**A target minimum direct gap among crystals that contain magnesium**

Which of 13 crystals that contain magnesium has a minimum direct gap of 1.339 eV, within 0.200 eV? The minimum direct gap is calculated with SCAN in VASP, one candidate at a time. Before these calculations, each structure was relaxed with PBEsol.

Each candidate's mean atomic mass, known beforehand, is given below.

| candidate | structure | mean atomic mass (u) |
|---|---|---|
| MgCdC2O6 | R-3 | 26 |
| Mg6SeS5 | P3m1 | 32 |
| MgZn3O4 | Amm2 | 36 |
| MgTiAl2O6 | P4/mmm | 22 |
| Mg3ZnO4 | I4/mmm | 25 |
| NaMgVO4 | Cmcm | 23 |
| MgZn3Cd3Se7 | R3m | 79 |
| Mg2HfTiO6 | P4/mmm | 37 |
| MgZn3S4 | Cm | 44 |
| MgSiN2 | R-3m | 20 |
| Mg3B2O6 | Pnnm | 17 |
| MgGeN2 | P3m1 | 31 |
| MgZnAl4Se8 | F-43m | 59 |

The choice is guided by earlier results for crystals that contain magnesium: where the mean atomic mass is higher, the minimum direct gap is mostly smaller.

Starting with Mg3B2O6 gives 6.449 eV.

Since the value is too high, MgZnAl4Se8 is tried next for its higher mean atomic mass of 59 u. It gives 2.218 eV.

That is too high, so the next candidate has a higher mean atomic mass: MgZn3Cd3Se7, at 79 u. It gives 1.311 eV.

That matches 1.339 eV within the tolerance. The search stops after three runs.